The question is at what biaxial strain in the (10-10) plane the mean nearest-neighbour distance of LaSb2As3 (P-6m2) reaches 2.903 Å, to within 0.001 Å. It is answered by calculations with LDA in CP2K 2026.2. Worth bearing in mind that runs are limited to -0.75, 0, +0.75 and +1.5 %.

A first calculation at 0 % comes out at 2.899 Å. Current result too low. Physically, stretching a crystal usually moves its atoms apart. That points towards +1.5 %, which returns 2.903 Å. That is within the tolerance of the target, so the search stops here after two runs.